Selection among crystals that contain zirconium by maximum zone-centre phonon frequency without LO shift

Here the aim was a maximum zone-centre phonon frequency without LO shift of 375.29 cm⁻¹, within 20.00 cm⁻¹, among 11 crystals that contain zirconium. Each candidate was calculated in turn at the SevenNet-0 level in SevenNet 0.13.0. Values of the mean nearest-neighbour distance from earlier calculations are available for all candidates and are collected in the table below.

```
candidate          mean nearest-neighbour distance (Å)
ZrSn2Pb3O9 (Cmmm)                               2.1926
KScZr2O6 (Pmm2)                                 2.1129
ZrSiGeO6 (P2)                                   1.7080
Zr2VCN2 (P-3m1)                                 2.2303
LiZr2BiO6 (R3)                                  2.1156
Zr3WSi2Ge2 (Pm)                                 2.6159
ZrMnAlCo (F-43m)                                2.6505
Zr2HfMoO8 (P-4m2)                               2.1103
ZrTiSi2 (Pmn2_1)                                2.5387
Sr3ZrRuO7 (I4mm)                                2.1663
Zr3Mo2 (R-3m)                                   2.7881
```

Guided by earlier results for crystals that contain zirconium, candidates were chosen on the basis that a larger mean nearest-neighbour distance mostly goes with a lower maximum zone-centre phonon frequency without LO shift among them.

The first candidate, Zr2VCN2, gives a maximum zone-centre phonon frequency without LO shift of 516.89 cm⁻¹. Being too high, the value calls for a larger mean nearest-neighbour distance. For Zr3WSi2Ge2, with 2.6159 Å, the result is 347.47 cm⁻¹. From the last two results, a straight line meets the target at a mean nearest-neighbour distance of roughly 2.5526 Å. Among those left, ZrTiSi2 is nearest with 2.5387 Å, and its result is 370.67 cm⁻¹. With this result within the tolerance, the crystal meets the target of 375.29 cm⁻¹, and no further candidates were examined.